# Control of the uniaxial stress of SnH5CI3N2 (Amm2) through the strain along [001] under uniaxial stress

Calculations with VASP at the PBE level were used to find the strain along [001] under uniaxial stress for which the uniaxial stress of SnH5CI3N2 (Amm2) lies within 0.020 GPa of -0.191 GPa. I could run the calculations only at the following settings: -2.4, -1.2, +1.2 and +2.4 %.

At +1.2 %, the first calculation yielded 0.085 GPa. It is known that more stretching needs more tensile stress. Because the current value was too high, this pointed to -1.2 % as the next setting, and the run there gave -0.094 GPa. A linear estimate from the last two results puts the target near -2.5 %. I used the closest available setting, -2.4 %, which gave -0.186 GPa. The result meets the target of -0.191 GPa within the tolerance, which ended the search after three runs.